Search over strain along [010] under uniaxial stress for a target volume per atom in SrRuO3 (Pnma)

For SrRuO3 (Pnma), the strain along [010] under uniaxial stress was sought at which the volume per atom equals 12.34 Å³ to within 0.01 Å³, using VASP 6.6.1 with r2SCAN. Runs can be carried out at 0, +1, +2 and +3 % and at no other settings.

Starting at 0 % gave 12.19 Å³.

Because stretching a crystal usually gives it more volume, a result that is too low indicates on which side the next setting lies. +1 % was therefore run, giving 12.24 Å³.

A linear estimate from the last two results places the target near +3.0 %. The closest available setting is +3 %, which gave 12.34 Å³.

The required value of 12.34 Å³ is reproduced within the tolerance. No further settings were tried.